## Screening of zinc vacancies for a target defect formation energy

It is to be found which of 10 zinc vacancies reaches a defect formation energy of 1.2 eV to within 0.2 eV. For this, PBEsol calculations in the unnamed plane-wave code are run on one candidate at a time. For each candidate, the outward shift of the neighbours has been determined in earlier calculations. These values are collected in the table below.

```json
[
  {"candidate": "Ti2ZnCdO6", "crystal structure": "R3", "defect": "Zn vacancy, cell of 39 atoms", "mean outward shift of neighbours (Å)": 0.1},
  {"candidate": "ScZnInO4", "crystal structure": "R3m", "defect": "Zn vacancy, cell of 48 atoms", "mean outward shift of neighbours (Å)": 0.3},
  {"candidate": "Zn2CdSe3", "crystal structure": "P6_3mc", "defect": "Zn vacancy (site 2 of 2), cell of 47 atoms", "mean outward shift of neighbours (Å)": -0.1},
  {"candidate": "Mg3ZnO4", "crystal structure": "Cmmm", "defect": "Zn vacancy, cell of 31 atoms", "mean outward shift of neighbours (Å)": 0.1},
  {"candidate": "ZnCu7", "crystal structure": "P2/m", "defect": "Zn vacancy, cell of 31 atoms", "mean outward shift of neighbours (Å)": 0.0},
  {"candidate": "TiZnTe4", "crystal structure": "P2/m", "defect": "Zn vacancy, cell of 23 atoms", "mean outward shift of neighbours (Å)": -0.1},
  {"candidate": "MgZn3O4", "crystal structure": "Cm", "defect": "Zn vacancy (site 1 of 3), −2.4% biaxial strain in the (11-20) plane, cell of 31 atoms", "mean outward shift of neighbours (Å)": 0.2},
  {"candidate": "MgZnSn2O6", "crystal structure": "R3", "defect": "Zn vacancy, cell of 39 atoms", "mean outward shift of neighbours (Å)": 0.1},
  {"candidate": "Zn2Cd3TeS4", "crystal structure": "I-4m2", "defect": "Zn vacancy, cell of 29 atoms", "mean outward shift of neighbours (Å)": 0.0},
  {"candidate": "Th3LaZn2", "crystal structure": "Fmm2", "defect": "Zn vacancy, cell of 23 atoms", "mean outward shift of neighbours (Å)": 0.1}
]
```

Earlier results for zinc vacancies show that those with a larger outward shift of the neighbours mostly have a higher defect formation energy. This trend is used to guide the choice of candidates.

A first calculation was made for the Zn vacancy in TiZnTe4, giving 0.8 eV.

To bring the result up, a candidate with a larger outward shift of the neighbours is needed. The next calculation is for the Zn vacancy in ZnCu7, with an outward shift of the neighbours of 0.0 Å, and gives 1.3 eV.

The target of 1.2 eV is met by this crystal, so the search is ended here.